## Which of the films that contain rhodium has the wanted maximum atomic spin moment

LDA calculations in SIESTA 5.4.2 are run one candidate at a time to find which of 13 films that contain rhodium has a maximum atomic spin moment of 1.459 μB, within 0.090 μB. Before these calculations, all structures were relaxed with PBEsol.

Values of the density of states near the Fermi level from earlier calculations are collected below for all candidates.

```
candidate       crystal structure                     film  DOS within 0.2 eV of the Fermi level (states/eV per atom)
CoNiRh2(001)                    –   8 Å, Ni at the surface                                                      1.642
Co3RhRu2(100)                   –   9 Å, Rh at the surface                                                      1.502
Zr2Fe3Rh5(110)                  –  10 Å, Zr at the surface                                                      1.059
VNi3Rh5(100)                    –   8 Å, Ni at the surface                                                      1.582
CoRh(001)                    P2/m                   12.6 Å                                                      1.661
Co3Rh2(0001)                    –  10 Å, Rh at the surface                                                      1.514
CoPtRh2(001)                    –   8 Å, Pt at the surface                                                      1.438
MnRh2Sn(110)              Heusler                    8.8 Å                                                      0.598
NiPtRh(0001)                    –  13 Å, Rh at the surface                                                      1.578
In2Fe3Rh5(110)                  –  10 Å, In at the surface                                                      0.756
Al2Fe3Rh5(110)                  –  10 Å, Al at the surface                                                      0.834
CoRh2Ru(001)                    –   8 Å, Ru at the surface                                                      1.564
FeRh(110)                       –  10 Å, Fe at the surface                                                      0.968
```

In earlier results for films that contain rhodium, crystals with a higher density of states near the Fermi level mostly show a smaller maximum atomic spin moment, and the candidates are chosen accordingly.

For the first candidate, CoRh2Ru(001), the result is 1.070 μB. Since the result is too low, CoPtRh2(001) is chosen for its lower density of states near the Fermi level (1.438 states/eV per atom). It gives 1.709 μB. The last two results, joined by a straight line, suggest a density of states near the Fermi level near 1.487 states/eV per atom. Next is Co3RhRu2(100) (1.502 states/eV per atom), the closest remaining, with 1.349 μB. After three runs, no crystal matching the target of 1.459 μB was found. The results and the search rule place the required density of states near the Fermi level between 1.438 states/eV per atom and 1.502 states/eV per atom. No remaining candidate lies in this interval. Closest so far: Co3RhRu2(100), with 1.349 μB.